Calculations with PBEsol, carried out in Quantum ESPRESSO, are used to find the biaxial strain in its plane that brings the band gap of MoO3 (single layer) to 1.89 eV, within 0.02 eV. Runs exist for 0, +0.75, +1.5 and +3 % only.

A first calculation at 0 % returns 1.65 eV. Too low a value at the very first setting, which lies at one end of the range, leaves settings on one side only. Of these, +1.5 % is tried next and gives 1.88 eV. With that, the result lies within the tolerance, and the search stops after two runs.